Calculations with PBE in the unnamed plane-wave code are used, one candidate at a time, to find which of 13 crystals that contain beryllium reaches a density of 2.8 g/cm³, allowing 0.2 g/cm³.

Already known for all of them, the mean atomic mass is shown in the following table.

\begin{tabular}{lr}
\hline
candidate & mean atomic mass (u) \\
\hline
Be2CdTe3 (Cmc2\_1) & 85.54 \\
BeH2 (P4mm) & 3.68 \\
BeTeS4 (P4/mmm) & 44.14 \\
Be3CdO4 (P-4m2) & 25.43 \\
CsBe3Ag (Pmmm) & 53.56 \\
Be3Se (I4/mmm) & 26.50 \\
Be7Te (P-3) & 23.84 \\
BeS2 (P-42\_1m) & 24.38 \\
ZnBe3Se4 (Pmm2) & 51.04 \\
TaBe (Fd-3m) & 94.98 \\
BeTe2 (I4\_1/amd) & 88.07 \\
ScBe (Cmcm) & 26.98 \\
BeCd2S3 (Cc) & 55.00 \\
\hline
\end{tabular}

For crystals that contain beryllium, earlier calculations indicate that where the mean atomic mass is higher, the density is mostly higher as well. This trend steers the search.

The first candidate is BeTe2, with a calculated density of 6.4 g/cm³. Since the result lies above the target, the next candidate should have a lower mean atomic mass. The crystal BeTeS4, with 44.14 u, gives 3.1 g/cm³. To bring the result down, a crystal with a lower mean atomic mass is needed, and ScBe, with a mean atomic mass of 26.98 u, gives 2.7 g/cm³. The result lies within the allowed deviation from the target, and this crystal ends the search.